Among 11 crystals of two elements, one with a band gap of 2.14 eV, within 0.20 eV, is sought. Calculations with GLLB-SC in GPAW are run one candidate at a time. These calculations start from structures relaxed with a different method, PBE.

For each candidate, the known mean atomic mass is shown in the table.

```
candidate           mean atomic mass (u)
CuBr (zinc blende)                  71.7
SnO2 (P4_2/mnm)                     50.2
Al2Se3 (C2/m)                       58.2
ZrO2 (P4_2/mnm)                     41.1
GeC (zinc blende)                   42.3
KH (rock salt)                      20.1
Si3Sn (Fmm2)                        50.7
SiGe3 (R3m)                         61.5
Si9Pb (I-4)                         46.0
TeSe (C2)                          103.3
CdAs (Pbca)                         93.7
```

Among crystals of two elements, a higher mean atomic mass mostly goes with a smaller band gap. This follows from earlier results and guides the search.

For TeSe, the first candidate, the calculated band gap is 0.84 eV. The result is below the target. The next choice is CdAs, with a lower mean atomic mass of 93.7 u. It gives 0.36 eV. This goes against the rule of thumb. CdAs moved the result away from the target, so other factors besides the mean atomic mass matter. The search continues. Since the value is too low, we move to a lower mean atomic mass. The candidate is CuBr (71.7 u), which gives 2.10 eV. The result is close enough to the target of 2.14 eV. This crystal is the answer, found after three runs.